# Finding the pressure that gives In4Se2SI (Cm) the wanted lattice parameter c

At what pressure does the lattice parameter c of In4Se2SI (Cm) come to 8.0029 Å, within 0.0200 Å? This is settled by calculations with VASP using rev-vdW-DF2. Because runs can be performed only at 0, 1, 2 and 4 GPa, the discussion that follows is confined to these settings.

The opening run is made at 0 GPa and returns 8.1572 Å. The result so far was too high, and since pressure usually shortens the lattice parameters, the next run used 2 GPa, which gave 7.9131 Å. A straight line through the last two runs reaches the target at about 1.3 GPa, and the nearest available setting, 1 GPa, gives 8.0139 Å. This lies within the tolerance, and the search ended there.